**ZrO2 (P2_1/c): setting the Young's modulus by pressure**

For ZrO2 (P2_1/c), the question is which pressure gives a Young's modulus of 236 GPa, to within 2 GPa. It is answered with PET-OMAD-S calculations in UPET. Only the following settings can be calculated: 0, 3, 6 and 12 GPa.

First run: 212 GPa at 0 GPa. Because the opening run sat at an extreme of the range and fell short, the search can move in one direction only. 6 GPa is next and yields 248 GPa. A linear estimate from the last two runs puts the target near 4.0 GPa. The closest setting available, 3 GPa, gives 236 GPa. This is within the tolerance, so the search ends.